### Matching a target minimum direct gap within a set of crystals that contain phosphorus

We have 11 crystals that contain phosphorus and want the one with a minimum direct gap of 2.16 eV, allowing 0.20 eV. The minimum direct gap is calculated with SCAN in VASP for one candidate at a time. All calculations start from structures relaxed beforehand with PBEsol. The following table gives the known mean atomic mass for each candidate.

| candidate | structure | mean atomic mass (u) |
|---|---|---|
| AlBPN | R3m | 20.7 |
| AlInAsP | P3m1 | 61.9 |
| Lu2AsPO8 | I-4m2 | 48.7 |
| AlIn3As3P | Pm | 78.4 |
| Al3AsPN | Imm2 | 33.5 |
| Al5In2Sb5P2 | Cm | 73.9 |
| Al4GaSb3P2 | R3m | 60.5 |
| Al2AsP | Cc | 40.0 |
| Al2In4SbP5 | Pm | 65.8 |
| SiP2O7 | P6_3/m | 20.2 |
| B3P2N | Cmc2_1 | 18.1 |

Earlier results tell us something useful here: among crystals that contain phosphorus, the minimum direct gap is mostly smaller when the mean atomic mass is higher. The choice of candidates follows this trend. For Al2AsP, our first candidate, the calculation gives 1.76 eV. That is too low, so the next candidate should have a lower mean atomic mass: Al3AsPN, with 33.5 u. It gives 0.80 eV. Al3AsPN does not follow the rule of thumb and moves us away from the target. The mean atomic mass is only a rough guide, so we carry on. We need a higher result, which points to a lower mean atomic mass. B3P2N, with 18.1 u, gives 2.17 eV. The result is within the tolerance, and this crystal is the one the search was after.